G0W0@PBE calculations in VASP, one candidate at a time, seek a band gap of 5.74 eV (within 0.20 eV) among 13 crystals of 5 elements. The structures used here are those relaxed with PBE.

The mean atomic mass of each candidate is already known:

| candidate | structure | mean atomic mass (u) |
|---|---|---|
| BaCaYTaO6 | F-43m | 54 |
| KScHfSnO6 | Pm | 48 |
| MgHfZnSiO6 | R3 | 39 |
| Al3InSb2AsP | Pmm2 | 68 |
| Na2LiC3N3O3 | Cm | 15 |
| BaSrZn2N2F2 | P4mm | 53 |
| SrZrTiPbO6 | Pmm2 | 53 |
| RbBe2BO3F2 | R32 | 22 |
| KCdCO3F | P-6m2 | 33 |
| AlGaIn2AsP3 | Pmm2 | 62 |
| ZrTiSi2N4O2 | P1 | 28 |
| ZrHfTiSiO8 | I-4m2 | 39 |
| NaLiZrMoO6 | R3 | 31 |

The choice is guided by earlier results for crystals of 5 elements: where the mean atomic mass is higher, the band gap is mostly smaller.

1. The first candidate is SrZrTiPbO6, with a band gap of 4.21 eV.
2. Too low, hence a lower mean atomic mass. MgHfZnSiO6, at 39 u, gives 5.78 eV.

This crystal meets the target 5.74 eV within the tolerance and ends the search after two runs.